The task is to find the strain along [100] under uniaxial stress at which Sr2HfTiO6 (P4/mmm) has a mean nearest-neighbour distance of 2.1412 Å, to within 0.0004 Å, using calculations with r2SCAN in VASP. Only -1, -0.5, 0, +0.5 and +1 % are available as settings for the runs, and any answer must be chosen from among them.

As a starting point we take -1 %, and the result is 2.1374 Å.

Our current result is too low, and we know that stretching a crystal usually moves its atoms apart. This tells us which side of the range to search, and the next run, with -0.5 %, gives 2.1414 Å. Since the value now falls within the tolerance, no further runs are needed, and the search finishes after two runs.